At which pressure does the lattice parameter b of AlB3N4 (Pmm2) reach 6.017 Å, within 0.020 Å? We answer this with CHGNet 0.3.0+D3(BJ) calculations in the chgnet package. Our calculations admit no settings other than 0, 1, 2, 3 and 4 GPa.

We start the search at 3 GPa, which gives 5.970 Å.

So far the value is too low. Given that pressure usually shortens the lattice parameters, the search turns to 2 GPa, where the calculation yields 6.083 Å.

Between the neighbouring settings 2 GPa and 3 GPa the result passes the target of 6.017 Å, but neither of them lands within the tolerance. The nearest result belongs to 3 GPa and equals 5.970 Å. A straight line through both results meets the target at roughly 2.6 GPa.